Sought is the strain along [100] under uniaxial stress at which Re7W (Pmmm) has a density of 20.797 g/cm³, within 0.020 g/cm³. Calculations with EAM in LAMMPS 22 Jul 2025 are used. The settings available for runs are limited to -1.5, 0, +1.5 and +3 %.

A first run is made at 0 %, giving 20.666 g/cm³. It is known that stretching a crystal usually lowers its density. With the current value too low, -1.5 % was therefore chosen next, and 20.798 g/cm³ was obtained. This result lies within the tolerance of the target value, so no further runs were made.